# Setting the density of states near the Fermi level of Ni2Pd4Si3 (Amm2) through the thickness of a film with (010) faces

This workflow searches for the thickness of a film with (010) faces that brings the density of states near the Fermi level of Ni2Pd4Si3 (Amm2) to 0.277 states/eV per atom (tolerance 0.005 states/eV per atom). Each run is a PBE calculation in CP2K. The crystal structures were relaxed beforehand with PBEsol. The permitted settings are fixed at 5.3, 10.6, 15.9 and 21.2 Å, and no other values can be requested.

Starting at 21.2 Å gives a value of 0.260 states/eV per atom. With the first run at the limit of the range giving too low a value, the remaining settings all lie on one side of it. Of these, 10.6 Å is taken next. The result is 0.304 states/eV per atom. The runs at 10.6 Å and 21.2 Å fall on either side of the target. A run at 15.9 Å, which lies between them, yields 0.276 states/eV per atom. The result is close enough to 0.277 states/eV per atom, and the search stops here after three runs.

All runs from this workflow are summarised in the following table, in order of execution.

| thickness (Å) | DOS within 0.2 eV of the Fermi level (states/eV per atom) |
|---|---|
| 21.2 | 0.260 |
| 10.6 | 0.304 |
| 15.9 | 0.276 |